### Finding the strain along [100] under uniaxial stress that gives FeCoB (Amm2) a chosen uniaxial stress

The question is which strain along [100] under uniaxial stress brings the uniaxial stress of FeCoB (Amm2) to −9.26 GPa, within 0.90 GPa. Runs with PET-OMat-S in UPET are used to find it. The available runs cover the settings -3, -1.5, +1.5 and +3 %. No other setting can be run.

A first calculation is made at +1.5 %. It yields 4.50 GPa.

The value obtained so far was too high. It is known that more stretching needs more tensile stress. The next run therefore used −1.5 %, on the side this points to. It gave −4.76 GPa.

A straight line through the last two runs reaches the target at about −3.0 %. The nearest available setting is −3 %, which gives −9.78 GPa.

This result lies within the tolerance, so the search ends here.

The table that follows records each run in the sequence in which it was performed.

| strain (%) | uniaxial stress (GPa) |
|---|---|
| 1.5 | 4.50 |
| −1.5 | −4.76 |
| −3 | −9.78 |